Among 12 crystals that contain platinum, we look for one with a density of 15.29 g/cm³ ± 0.30 g/cm³. Candidates are calculated one by one with SevenNet-l3i5 in SevenNet. The mean atomic mass of each candidate is already known:

| candidate | mean atomic mass (u) |
|---|---|
| PdPt3 (Cu3Au type) | 172.9 |
| AuPd2Pt12 (C2/m) | 183.4 |
| AlAgPtIr (P4mm) | 130.5 |
| Cu2PtIr (R3m) | 128.6 |
| TiPtSi (F222) | 90.3 |
| NiPt2 (I4/mmm) | 149.6 |
| Pd3Pt2 (Immm) | 141.9 |
| Pd2PtIrSi4 (Pm) | 89.1 |
| Fe3Ni3Pt2 (P-4m2) | 91.7 |
| PtPbF6 (R-3m) | 64.5 |
| Cu4Pt (R-3m) | 89.9 |
| CoPtSiGe (Pm) | 88.7 |

Earlier results for crystals that contain platinum show that those with a higher mean atomic mass mostly have a higher density. This guides the choice. The search starts with CoPtSiGe, which yields 10.38 g/cm³. To raise the value, the next choice has a higher mean atomic mass: AlAgPtIr, with 130.5 u, giving 14.00 g/cm³. Drawing a straight line through the last two points gives a mean atomic mass of about 145.4 u for the target. Pd3Pt2, with 141.9 u, is the nearest remaining candidate and gives 15.19 g/cm³. This crystal is the one that was looked for, so the search ends after three runs.